Among 16 films with (10-10) faces, one with an electron affinity of 3.0 eV is sought. The tolerance is 0.1 eV. Candidates are calculated one after the other with r2SCAN in GPAW. The table below shows the band gap for each candidate. These values come from earlier calculations.

| candidate | crystal structure | film | band gap (eV) |
|---|---|---|---|
| CdS(10-10) | wurtzite | 7.1 Å | 2.0 |
| InSb(10-10) | wurtzite | 11.9 Å | 0.8 |
| KAlMo2O8(10-10) | P-3m1 | 4.9 Å | 0.5 |
| InP(10-10) | wurtzite | 10.8 Å | 1.4 |
| MgS(10-10) | wurtzite | 13.9 Å | 3.8 |
| MgTe(10-10) | P6_422 | 6.5 Å | 2.4 |
| MgZnO2(10-10) | R-3m | 4.3 Å | 1.2 |
| Cs2MgCdBr6(10-10) | P-3m1 | 13.1 Å | 4.1 |
| Mg4PBr5(10-10) | P-62m | 20.4 Å | 2.8 |
| ZrSiC2(10-10) | P6_3mc | 5.7 Å | 0.2 |
| AlP(10-10) | wurtzite | 6.7 Å | 2.2 |
| ZnPbSeS(10-10) | P6_3mc | 6.8 Å | 2.3 |
| AlAs(10-10) | wurtzite | 14.0 Å | 1.8 |
| GeSn(10-10) | wurtzite | 11.2 Å, H-capped | 0.7 |
| HgS(10-10) | wurtzite | 10.8 Å | 0.8 |
| BN(10-10) | wurtzite | 8.8 Å | 4.3 |

The candidates are films with (10-10) faces. For such films with (10-10) faces, earlier results link a larger band gap with a smaller electron affinity in most cases. The choice relies on this link.

First candidate: ZnPbSeS(10-10). The calculation gives 3.3 eV.

That is too high. The next candidate has a larger band gap. It is Mg4PBr5(10-10), with a band gap of 2.8 eV. It gives 2.9 eV.

That is the crystal looked for. No further candidates are needed.